I search for the share of Ga replaced by In that brings the band gap of Ga3AsP2 (Cc) to 1.4 eV ± 0.1 eV, calculating with WC in GPAW 26.7.0. Structures had been relaxed with r2SCAN prior to these runs. I can run calculations only at the following settings: 0, 33.3, 66.7 and 83.3 %.

Run one, at 83.3 %: 0.2 eV. My first run used the setting at one end of the range, and its result came out too low. That leaves only settings on one side, so I ran 66.7 % next, which gives 0.4 eV. That moved toward the target without reaching it. The next run is further on, at 33.3 %, and gives 0.8 eV. The value moved the right way but stopped short, so I try 0 %, further along. It gives 1.3 eV. It matches the target of 1.4 eV within the tolerance. Search complete.